For a set of 11 crystals of space group Imm2, the task is to find one with a band gap of 3.698 eV, within 0.060 eV. Candidates are calculated one by one with revTPSS in VASP. Earlier calculations provide the mean nearest-neighbour distance of each candidate, as listed below.

```
candidate    mean nearest-neighbour distance (Å)
LaScAl2O6                                   1.97
Cd3TeSeS                                    2.65
Al3In2As3P2                                 2.46
Al3Ga2As3P2                                 2.42
VMo3Si4Ge4                                  2.61
YAlGaN3                                     2.09
Al3B2As3P2                                  2.23
GaIn2SbAs2                                  2.56
MgZn2Hg2S5                                  2.40
Hg3TeSeS                                    2.68
VW3Si4Ge4                                   2.60
```

The next candidate was chosen using a trend from earlier results for crystals of space group Imm2: a larger mean nearest-neighbour distance mostly goes with a smaller band gap.

The first candidate is VW3Si4Ge4, and its band gap comes out as 0.000 eV. Too low, so a crystal with a smaller mean nearest-neighbour distance is tried: LaScAl2O6, at 1.97 Å, which gives 3.729 eV. This is within the tolerance, and the search ended after two runs with this crystal.